We looked for the biaxial strain in the (10-10) plane at which GaSb (wurtzite) has a volume per atom of 28.30 Å³, to within 0.06 Å³, using PBEsol in SIESTA. The possible settings were -3, -2, -1 and 0 %, and runs were restricted to these.

We started at 0 %, which gave 29.09 Å³. Because stretching a crystal usually gives it more volume and the last result was too high, the next setting followed directly: -2 %. Its run gave 28.28 Å³. This was within the tolerance, so the search ended after two runs.